Target ionisation energy among sheets that contain bismuth

Target: ionisation energy of 6.621 eV (tolerance 0.040 eV). Candidates: 8 sheets that contain bismuth. Method: r2SCAN+D3(BJ), GPAW, one candidate per run. All structures had been relaxed beforehand using PBE+D3(BJ).

For each candidate, the band gap from earlier calculations is listed below.

```
candidate	form	band gap (eV)
CaBiS2F	single layer	0.962
BiSbTeSe2	turned 180°, Se over Se	1.034
Bi2Se3	single layer	1.251
Bi2TeSe2	2 layers	0.978
Bi3SbTe6	single layer	1.210
BiI3	3 layers	2.749
Bi2Te2Se	single layer	1.196
Bi2Te3	2 layers	0.766
```

For sheets that contain bismuth, earlier results indicate that the ionisation energy is mostly higher where the band gap is larger. Candidates are selected accordingly.

Candidate 1: Bi2Te3, result 5.102 eV. Too low. Next candidate with a larger band gap: BiI3 (2.749 eV), result 6.620 eV. Search complete: this crystal meets 6.621 eV.